This search asks at which share of Ga replaced by Al GaInN2 (Cm) reaches a lattice parameter b of 3.3326 Å, within 0.0030 Å. SIESTA 5.4.2 with PBE+D3(BJ) supplies the values. Only the settings 0, 33.3, 66.7 and 100 % are available for a run, and the search stays within them.

The first run, at 100 %, gives 3.3142 Å.

The search starts at the end of the available range, but the value there is too low. As a result, every remaining candidate lies on one side, and 33.3 % comes next. It yields 3.3578 Å.

A linear estimate from the last two runs puts the target near 72 %. We run the nearest available setting, 66.7 %, and obtain 3.3331 Å.

This meets the target of 3.3326 Å within the tolerance, after three runs in total.